**Search over pressure for a target lattice parameter b in GaB3AsN3 (Cm)**

We asked at which pressure the lattice parameter b of GaB3AsN3 (Cm) reaches 2.8110 Å, to within 0.0006 Å, and answered this with LDA calculations in CP2K 2026.2. Only the settings 0, 2, 3 and 4 GPa are accessible in these calculations.

A first run at 0 GPa gives 2.8196 Å. At this point the value is too high. It is known that pressure usually shortens the lattice parameters. Following this, we chose 3 GPa, which gives 2.8093 Å. The target therefore lies between the results at 0 GPa and 3 GPa, so the next run is at 2 GPa, between the two. It gives 2.8125 Å. None of the settings reaches the target of 2.8110 Å within the tolerance. It lies between the results for the neighbours 2 GPa and 3 GPa. Of these, 2 GPa is closer, giving 2.8125 Å, and a straight line between the two results reaches the target at about 2.5 GPa.